## Solution: choosing the thickness of a film with (010) faces that gives MnMo (Cmmm) its wanted mean nearest-neighbour distance

Using PET-OMat-S in UPET, runs at several settings of thickness of a film with (010) faces are made until the mean nearest-neighbour distance of MnMo (Cmmm) lies within 0.0004 Å of 2.5596 Å. The setting must be one of 4.2, 8.5, 12.7 and 16.9 Å, as no other runs are possible.

A first calculation at 4.2 Å yields 2.4804 Å. Result of the first run: too low, at an extreme setting. That leaves the settings on one side only. Next: 12.7 Å, which gives 2.5593 Å. Here the result meets the target of 2.5596 Å within the tolerance, and the search is finished.